Target uniaxial stress for In2Ag5Au (C222): search over the strain along [010] under uniaxial stress

The aim is to find the strain along [010] under uniaxial stress at which In2Ag5Au (C222) has a uniaxial stress of 0.40 GPa, to within 0.10 GPa. Calculations use PBEsol in Quantum ESPRESSO. Calculations can be done at -1.6, -0.8, +0.8 and +1.6 % only.

A first calculation at +1.6 % yields 1.02 GPa.

The value so far is too high. Since more stretching needs more tensile stress, the next setting is +0.8 %. It gives 0.46 GPa.

This is within the tolerance, so the search ends.